This search goes through 9 bismuth-doped crystals to find a change in volume per atom of 0.8 %, within 0.1 %. We calculate the change in volume per atom with r2SCAN in VASP for one crystal at a time. We know the distance to the site's neighbours of each candidate from earlier calculations, and the table shows these values.

| candidate | crystal structure | defect | mean distance to neighbours (Å) |
|---|---|---|---|
| AlGaTeS2 | Imm2 | Bi-doped, cell of 30 atoms | 2.706 |
| ZnS | P3m1 | Bi-doped, cell of 48 atoms | 2.614 |
| Si7Ge3 | Cm | Bi-doped, cell of 30 atoms | 2.662 |
| WN | P6_3mc | Bi-doped, cell of 32 atoms | 2.432 |
| PdIrGe | P4/nmm | Bi-doped, cell of 24 atoms | 2.675 |
| Si9Ge | R3m | Bi-doped, cell of 40 atoms | 2.620 |
| Te5Se | C2 | Bi-doped, cell of 36 atoms | 2.952 |
| HfTiCN | I-4m2 | Bi-doped, cell of 32 atoms | 2.403 |
| K2SnAs2 | Ibam | Bi-doped, cell of 30 atoms | 2.801 |

The choice follows a trend from earlier results for bismuth-doped crystals: those with a larger distance to the site's neighbours mostly have a smaller change in volume per atom.

1. The first candidate, Bi-doped Si7Ge3, gives 2.0 %.
2. Since the value is too high, we choose Bi-doped K2SnAs2, with a larger distance to the site's neighbours of 2.801 Å. The calculation gives 1.4 %.
3. A linear estimate from the last two results points to a distance to the site's neighbours near 2.940 Å. The closest remaining candidate is Bi-doped Te5Se (2.952 Å), which yields -0.5 %.

The search ends here without a match. The results so far, together with the rule that guides the search, place the wanted crystal at a distance to the site's neighbours between 2.801 Å and 2.952 Å, but none of the untried candidates falls in that range. The closest result is that of Bi-doped K2SnAs2, at 1.4 %.